Our goal was a lattice parameter a of 4.3345 Å, within 0.0060 Å, for In2SbAs (P3m1). The question was which pressure gave this, and we found out by calculation with AM05 in VASP. We could only run calculations at 0, 1.5, 3 and 4.5 GPa, so we limited the search to these settings.

At 0 GPa, the first calculation gave 4.4623 Å. At this point the value was too high. We knew that pressure usually shortens the lattice parameters, so we chose 3 GPa as the next setting, on the side that this pointed to. It gave 4.3749 Å. Using a linear estimate from the last two runs, we expected the target at about 4.4 GPa. The run at 4.5 GPa, the nearest available setting, gave 4.3386 Å. This result was within the tolerance. At 4.5 GPa, the value was 4.3386 Å, close enough to 4.3345 Å, after three runs.